Our task is to find, among 12 crystals of two elements, a crystal whose minimum direct gap is 1.30 eV, within 0.20 eV. Each candidate is calculated in turn with LDA (VWN), using FLEUR MaX-R8.1. Before these calculations, the structures were relaxed with a different method, rVV10.

The following table gives the mean atomic mass of all candidates, known before the search begins.

\begin{tabular}{lr}
\hline
candidate & mean atomic mass (u) \\
\hline
WSe2 (P6\_3/mmc) & 113.9 \\
BN (wurtzite) & 12.4 \\
GeSe (Pnma) & 75.8 \\
SnO (Pmn2\_1) & 67.4 \\
MgCl2 (CdI2 type) & 31.7 \\
BN (P6\_3/mmc) & 12.4 \\
SnS2 (R-3m) & 60.9 \\
CdI2 (P6\_3mc) & 122.1 \\
AlN (P6\_3/mmc) & 20.5 \\
CdI2 (R-3m) & 122.1 \\
GaN (P6\_3/mmc) & 41.9 \\
CdI2 (P3m1) & 122.1 \\
\hline
\end{tabular}

For crystals of two elements, earlier results suggest that mean atomic mass and minimum direct gap mostly move in opposite directions. A candidate with a higher mean atomic mass is therefore likely to have a smaller minimum direct gap, and we choose accordingly. Our first candidate, AlN, has a minimum direct gap of 2.58 eV. The result is above the target. We therefore try GaN, with a higher mean atomic mass of 41.9 u, and obtain 1.58 eV. By a straight-line estimate, we want a mean atomic mass of about 47.9 u. The remaining candidate closest to this is SnS2, at 60.9 u, and it gives 1.11 eV. That is close enough to the target of 1.30 eV, so this crystal is our answer.